**Selection of a crystal with a given minimum direct gap from crystals that contain aluminium**

The question is which of 14 crystals that contain aluminium has a minimum direct gap of 4.0 eV, within 0.1 eV. The minimum direct gap is calculated for one candidate at a time with WC in FLEUR. All structures had been relaxed beforehand, with PBE.

The mean atomic mass is already known for each candidate and is listed below.

| candidate | structure | mean atomic mass (u) |
|---|---|---|
| Sc2AlInN4 | P3m1 | 35.97 |
| GaAlAs2 | R3m | 61.64 |
| Al2AsP | P-4m2 | 39.96 |
| YScAlN3 | P3m1 | 33.81 |
| LuYAl2O6 | P4/mmm | 41.38 |
| YScAl2O6 | P-3m1 | 28.38 |
| Al2GaSb3 | P3m1 | 81.49 |
| Al2AsP | P3m1 | 39.96 |
| Al2GaAs2P | Imm2 | 50.75 |
| GaAlAs2 | P-4m2 | 61.64 |
| LaLuAl2O6 | I-42m | 46.38 |
| AlGa2InO6 | R3 | 37.72 |
| LuScAl2O6 | P-3m1 | 36.99 |
| Al2GaAs2P | P3m1 | 50.75 |

For crystals that contain aluminium, earlier results indicate that the minimum direct gap is mostly smaller when the mean atomic mass is higher. This trend was applied when selecting candidates.

1. First, Al2GaAs2P (P3m1) is tried, giving 1.0 eV.
2. Since the value is too low, a lower mean atomic mass is looked for. YScAl2O6 (28.38 u) is chosen and gives 4.0 eV.

This crystal is therefore the one that was sought, and the search ends after two runs.